The task is to find the pressure at which the density of CdS (zinc blende) reaches 5.080 g/cm³, within 0.030 g/cm³. This is answered by calculations with PBEsol in CP2K. Only the settings 0, 2, 4 and 8 GPa are available for the runs.

A first run is made at 0 GPa. It gives 4.802 g/cm³. It is known that pressure raises the density. As the value so far is too low, the next setting lies on the side this indicates, and the run at 2 GPa gives 4.950 g/cm³.

A straight line through the last two runs reaches the target at about 3.8 GPa. The nearest available setting is 4 GPa, which gives 5.084 g/cm³. The result agrees with the target of 5.080 g/cm³ within the tolerance, so the search is complete after three runs.